We want to find the pressure at which SiO2 (Pa-3) has a volume per atom of 7.186 Å³, give or take 0.006 Å³. To find it, we run r2SCAN in the unnamed plane-wave code. The set of possible runs is limited to 0, 1.5, 3 and 6 GPa.

The first run, at 0 GPa, gives 7.310 Å³. The current value is too high. It is known that pressure lowers the volume per atom. Following that, the next setting is 3 GPa, with a result of 7.249 Å³. A straight line through the last two results hits the target at roughly 6.1 GPa. The nearest setting to that is 6 GPa, which gives 7.190 Å³. That is within the tolerance, so the search ends here, after three runs.

Putting it all together, this table shows each run in the sequence we did them.

```
pressure (GPa)  volume per atom (Å³)
0                              7.310
3                              7.249
6                              7.190
```